Strain along [110] under uniaxial stress as a control on the mean nearest-neighbour distance of YN (rock salt)

For YN (rock salt), the question is which strain along [110] under uniaxial stress yields a mean nearest-neighbour distance of 2.442 Å within 0.002 Å. Calculations with MACE-MPA-0, carried out in MACE 0.3.16, provide the answer. No settings other than -4.5, -3, -1.5 and 0 % were considered in the runs.

A first calculation at 0 % gives a value of 2.458 Å.

The current value is too high, and the physics offers a clear guide here: stretching a crystal usually moves its atoms apart. Following this, the search turns to −1.5 %, where the value is 2.442 Å. With the result now inside the tolerance, the search ends. It required two runs in all.